To find out at which biaxial strain in the (001) plane the volume per atom of AlIn3Sb3N (Pmm2) equals 28.95 Å³ to within 0.02 Å³, a series of PET-OMat-S calculations was run in UPET. Only the settings -1, -0.5, 0, +0.5 and +1 % were available for the runs.

Starting at +0.5 %, the calculation returns 28.85 Å³. Physics gives a clear hint here: stretching a crystal usually gives it more volume. With the value too low, the next setting to try was +1 %, and it produced 28.96 Å³.

Finally, +1 % gives 28.96 Å³, meeting the target of 28.95 Å³ after two runs. If one interpolates between the runs, the value of exactly 28.95 Å³ would lie at about +0.955 %.